# Tuning the band gap of MoTe2 (P6_3/mmc) by number of layers

The question considered here is the number of layers at which MoTe2 (P6_3/mmc) attains a band gap of 0.966 eV, with a tolerance of 0.010 eV. Calculations with SCAN, carried out in GPAW, are used to answer it. Prior to these calculations, the structures had been relaxed with rev-vdW-DF2. Calculations are available only at 1, 2, 3 and 4 layers.

The first run, at 2 layers, gives 1.065 eV. The value is higher than the target. To establish which way to proceed, a second calculation is performed at 1 layer, which yields 1.213 eV. Since the previous step took the result further from the target, a setting on the other side is tried next. At 3 layers, the result is 0.972 eV. With this result inside the tolerance, the search is complete after three runs.